Which of 12 crystals of space group Amm2 gives a formation energy of -3.314 eV/atom? We accept results within 0.100 eV/atom. Calculations use PBEsol in VASP 6.6.1, one candidate at a time. The mean nearest-neighbour distance of every candidate is already known from earlier calculations. Here they are.

```
candidate    mean nearest-neighbour distance (Å)
Zn3CdTe4                                    2.65
Fe3Co4Ni                                    2.44
Sr3Ca3Hg4                                   3.26
PdPt5Ge3                                    2.49
Ba2ZrGeO6                                   2.09
LuHfAlO5                                    1.98
GeSnSbCl                                    2.89
Ca2InSb                                     3.09
Mg14GaMo                                    2.99
Pd2Ir3RuSi3                                 2.39
Ba2ScTaO6                                   2.15
Ta3W2N5                                     2.20
```

The choice is guided by earlier results for crystals of space group Amm2. They show that a larger mean nearest-neighbour distance mostly comes with a higher formation energy.

The first candidate is Ba2ZrGeO6. Its formation energy comes out as -2.863 eV/atom. This is too high. So we pick a crystal with a smaller mean nearest-neighbour distance: LuHfAlO5, at 1.98 Å. It gives -3.338 eV/atom. This crystal meets the target of -3.314 eV/atom within the tolerance. We stop here, after two runs.